The search concerned ZrHf2SnO8 (P1): at which strain along [001] under uniaxial stress would its band gap be 5.30 eV, within 0.01 eV? It was carried out with HSE06@PBE in GPAW. Before these calculations, the structures had been relaxed with a different method, PBEsol. Only the settings 0, +0.8, +1.6 and +2.4 % were open to calculation.

The first run, at +2.4 %, gave 5.35 eV.

The first run used the extreme setting at one end of the available range, and its value was already too high. Only settings on one side of it could therefore bring the value down, and the next run used +0.8 %, which gave 5.30 eV.

This result met the target of 5.30 eV within the tolerance, which ended the search after two runs.